Calculations with PBE+D3(BJ) in VASP 6.6.1 are used to find the biaxial strain in the (100) plane at which the volume per atom of Sb2Se3 (Pnma) is 26.825 Å³, within 0.070 Å³. Within the present scheme, calculations are possible exclusively at 0, +1.5, +3 and +4.5 %.

The first run, at +3 %, gives 27.280 Å³.
The current value is too high. It is known that stretching a crystal usually gives it more volume. The search therefore moves to 0 %, which yields 26.366 Å³.
From a linear estimate based on the last two runs, the target lies at about +1.5 %. The next run is therefore made at +1.5 %, the nearest available setting, and gives 26.814 Å³.
With this result inside the tolerance, the search ends.